### Control of the mean nearest-neighbour distance of CoPtO2 (R-3m) by way of the pressure

The task is to determine the pressure that brings the mean nearest-neighbour distance of CoPtO2 (R-3m) to 1.9087 Å ± 0.0005 Å, by calculations with PBEsol in SIESTA. The accessible settings are limited to 0, 1.5, 3 and 4.5 GPa.

A first calculation at 0 GPa yields 1.9150 Å. It is established that pressure usually brings the atoms closer together. With the value so far too high, the search continues at 3 GPa. The result is 1.9087 Å. This meets the tolerance. The search is complete.